### Which of the crystals of space group Cm that contain phosphorus has the band gap I need

This page records a search among 11 crystals of space group Cm that contain phosphorus for a band gap of 2.27 eV (tolerance 0.06 eV). Calculations were done one by one with HSE06@PBE in GPAW 26.7.0. All structures come from an earlier relaxation with r2SCAN. The candidates, with their known mean atomic mass:

```
candidate,mean atomic mass (u)
Al2GaInP4,45.30
AlIn2BP4,48.92
GaInAsP,72.61
Al6Sb3AsP2,55.34
Ga4P3F3,42.88
Al5GaP6,32.54
Al8In2Sb4AsP5,58.12
Ga4InP5,54.86
Al2Ga4SbAs3P2,61.78
Al6GaAs6P,50.87
Al3In3AsP5,54.60
```

The choice follows a trend seen earlier among crystals of space group Cm that contain phosphorus, where a higher mean atomic mass mostly goes with a smaller band gap. The search starts at Al6GaAs6P, whose band gap is 2.07 eV. Below the target, so I went to a lower mean atomic mass. AlIn2BP4 (48.92 u) gives 0.89 eV. For AlIn2BP4 the value went the wrong way despite its mean atomic mass. The rule of thumb does not hold every time, and I carried on. To bring the value up I chose Al5GaP6, with a lower mean atomic mass (32.54 u). It gives 2.29 eV. That is close enough to 2.27 eV, so the search ends with this crystal.